Screening crystals that contain strontium for a target mean nearest-neighbour distance

We search 12 crystals that contain strontium for a mean nearest-neighbour distance of 2.56 Å, within 0.04 Å. One candidate is calculated at a time, with PET-OMat-S in UPET 0.3.1.

Known mean atomic mass of each candidate:

```
candidate          structure  mean atomic mass (u)
SrCaTi2O6              I-42m                 31.94
Sr2VSbO6                  Pm                 44.39
SrCd2Sb2               P-3m1                111.19
Sr2AlSbO6              Fm-3m                 42.00
SrTi2PbS6             P4/mmm                 58.29
Sr3Fe2O6              I4/mmm                 42.78
SrSnO3      cubic perovskite                 50.87
Sr2RuSnO6             P4/mmm                 49.10
Sr4H4BrCl3              I4mm                 45.06
SrCoGe2O6               C2/c                 38.78
CsSrBr3                 Pnma                 92.05
SrMgZnN2                P2/c                 41.06
```

In earlier results for crystals that contain strontium, the mean atomic mass and the mean nearest-neighbour distance mostly rise together. A higher mean atomic mass points to a larger mean nearest-neighbour distance. This guides the search.

1. The search begins with Sr2RuSnO6, which gives 2.17 Å.
2. This is too low. So a crystal with a higher mean atomic mass is next: SrTi2PbS6, with 58.29 u. It gives 2.58 Å.

This is the one that was looked for. The search stops after two runs.